Here's a search for the share of Se replaced by Te at which CdSe (wurtzite) has a lattice parameter a of 4.31 Å (tolerance 0.01 Å). All runs are PET-OMAD-S, done in UPET. Only 0, 25, 50, 75 and 100 % are available as settings for the runs, so intermediate values can't be checked directly.

First run: 75 %, giving 4.51 Å.

Too high. With only one point it isn't clear which way to move, so I tried 100 % next and got 4.58 Å.

Going by a straight line through the previous two points, the target should be near 4 %. At 0 %, the nearest setting on offer, the result is 4.30 Å.

That sits within the tolerance of the target, so no further runs are needed. Total: three runs.